The question is which thickness of a film with (001) faces brings the electron affinity of MgO (rock salt) to 1.642 eV within 0.009 eV. I calculate this with PBEsol in GPAW. Only the settings 6.3, 8.4, 10.5 and 12.6 Å can be calculated here.

I start at 12.6 Å, which gives 1.556 eV. The first run uses the setting at one end of the range and gives a value that is too low. Only settings on one side remain, so 8.4 Å comes next. It gives 1.648 eV. That is close enough to the target of 1.642 eV, and the search ends here.